Goal: find the pressure at which ReMoSe2S2 (P3m1) has a lattice parameter c of 12.050 Å (±0.020 Å). All runs used PBE+D3(BJ) in GPAW. Runs are only available at 0, 1.5, 3 and 4.5 GPa.

A first run at 1.5 GPa gives 12.184 Å. Since pressure usually shortens the lattice parameters and the value so far is too high, 4.5 GPa is the next setting to try. It gives 11.944 Å.

The last two runs, joined by a straight line, put the target near 3.2 GPa. The closest available, 3 GPa, gives 12.048 Å. That is within the tolerance, so the search stops here.